This search concerns MnCoNi2 (Pmmm): which strain along [001] under uniaxial stress brings its uniaxial stress to −1.333 GPa, within 0.100 GPa? Each run is a calculation with CHGNet 0.3.0 in the chgnet package. Calculations are possible at -1, -0.5, +0.5 and +1 % and at no other settings.

The first run, at +1 %, gives 1.498 GPa. The value obtained is too high. Physically, more stretching needs more tensile stress. The search accordingly proceeds to +0.5 %, with a result of 0.859 GPa. The last two runs, joined by a straight line, point to about −1.22 %. At −1 %, the nearest setting available, the result is −1.317 GPa. The target is −1.333 GPa, and this result falls within the tolerance. The search ends after three runs.